The question: at which share of Ni replaced by Co does the net spin moment per atom of Ni (fcc) reach 1.275 μB, within 0.050 μB? We answer it with r2SCAN calculations in GPAW. The crystal structures were relaxed beforehand with PBEsol. Runs are possible only at 0, 12.5, 50, 87.5 and 100 %.

The search begins at 87.5 %, where the value is 1.680 μB. This is too high. One run does not show which way to go. So a second run is made at 100 %. It gives 1.810 μB.

The linear estimate from the last two runs is about 49 %. We take 50 %, the closest available setting. The result is 1.290 μB. The tolerance is met, and no further run is needed.